## A search among crystals of three elements for a crystal with a given effective electron mass

The task is to find, among 11 crystals of three elements, a crystal with an effective electron mass of 0.193 mₑ to within 0.030 mₑ. Each candidate is calculated in turn with LDA in GPAW with local orbitals. The calculations start from structures that had already been relaxed with PBEsol. The candidates and their band gaps, known from earlier calculations, are listed below.

```
candidate        band gap (eV)
ZrGeO4 (Cmmm)              1.1
LiIO3 (P6_3)               3.1
HfGeO4 (Cmmm)              1.3
Si3SnO8 (C2/m)             3.1
Ge3SnO8 (C2/m)             0.9
GaInP2 (Pmn2_1)            0.9
Si2GeO6 (C2)               4.7
BPO4 (I-4)                 7.7
BeHgS2 (P3m1)              0.6
TiGeO4 (Cmmm)              1.0
SiGeO4 (Cmmm)              2.8
```

Earlier results for crystals of three elements show that those with a larger band gap mostly have a larger effective electron mass, and this guided the choice of candidates.

1. The search starts with HfGeO4, for which the effective electron mass is 0.355 mₑ.
2. The value exceeds the target, so the next candidate has a smaller band gap. This is BeHgS2, with 0.6 eV, and it gives 0.122 mₑ.
3. Since the result lies below the target, we turn to a crystal with a larger band gap, namely ZrGeO4 (1.1 eV), which yields 0.372 mₑ.
4. This is too high, so a crystal with a smaller band gap comes next: Ge3SnO8, whose band gap is 0.9 eV. It gives 0.196 mₑ.

Its value matches the target of 0.193 mₑ within the tolerance, so this crystal is the one the search was looking for.